Among 11 crystals that contain silver, one is wanted with a longitudinal speed of sound of 4.70 km/s, give or take 0.08 km/s. The longitudinal speed of sound comes from r2SCAN calculations in the unnamed code, run for one candidate at a time. For each candidate, the volume per atom is known from earlier calculations:

```
candidate	volume per atom (Å³)
AgPtW3Mo3 (Pmmm)	15.63
AgBr (zinc blende)	30.45
LiTa2AgO6 (R32)	11.48
KAg2Cl3 (Immm)	24.08
LiAgGe (P6_3/mmc)	16.81
GaAg2BTe4 (I-4)	27.45
Cu2AgRh (P4/mmm)	13.41
Ag2H6SeSO10 (P1)	11.63
NiAgIr2 (P4/mmm)	14.02
MgAg2SnTe3S (Cc)	30.89
Ga2CuAgTe2Se2 (C2)	26.07
```

As a guide, earlier results show that crystals that contain silver with a larger volume per atom mostly have a lower longitudinal speed of sound.

First up is AgBr, with a result of 2.63 km/s. Since the result is below the target, a crystal with a smaller volume per atom comes next. Cu2AgRh, at 13.41 Å³, gives 4.68 km/s. That is close enough to 4.70 km/s, which makes this the crystal the search was after.